Finding the pressure that gives CaH2 (fluorite) a chosen volume per atom

The question is at which pressure the volume per atom of CaH2 (fluorite) reaches 11.9 Å³. A tolerance of 0.1 Å³ is allowed. Calculations with PBEsol in GPAW 26.7.0 answer it. Only the following settings can be computed: 0, 1.5, 3 and 4.5 GPa.

At 0 GPa, the first run yields 12.9 Å³. The value so far is too high. We know that pressure lowers the volume per atom. The next setting is therefore 3 GPa. It gives 12.1 Å³. This moved toward the target but did not reach it. The next setting is 4.5 GPa, beyond the last. It yields 11.8 Å³. This is close enough. The search is complete after three runs.